Searching crystals that contain indium for a wanted minimum direct gap

Out of 12 crystals that contain indium, which one has a minimum direct gap of 2.1 eV (within 0.1 eV)? To find out, we calculated the minimum direct gap for the candidates one after the other, using LDA in Quantum ESPRESSO. All crystal structures come from an earlier relaxation with PBEsol.

For every candidate the mean atomic mass is already known, and we list it here.

| candidate | mean atomic mass (u) |
|---|---|
| AlGaIn2N4 (I-4) | 47.8 |
| AlIn3AsP3 (P3m1) | 67.4 |
| InSe (Pnnm) | 96.9 |
| NaIn2AgS4 (C2/m) | 61.1 |
| AlGaIn2N4 (P3m1) | 47.8 |
| TaInN2 (P3m1) | 80.9 |
| Al2GaInP4 (I-42m) | 45.3 |
| ScIn3N4 (P3m1) | 55.7 |
| GaInP2 (P-4m2) | 61.6 |
| AlInO3 (Cm) | 38.0 |
| Zn2Al3InO8 (R-3m) | 32.5 |
| ScAl2In3N6 (P31m) | 44.0 |

Previous results for crystals that contain indium suggest that the mean atomic mass and the minimum direct gap tend to move in opposite directions: a higher mean atomic mass mostly means a smaller minimum direct gap. We let this guide our choice.

We started with Zn2Al3InO8, which gives 2.9 eV. The value is above the target, so we picked ScIn3N4, which has a higher mean atomic mass (55.7 u). Its result is 0.6 eV. From a straight line through the last two results, the target lies at a mean atomic mass of about 40.6 u. The nearest candidate left is AlInO3, with 38.0 u, giving 2.1 eV. That is close enough, so this is the one.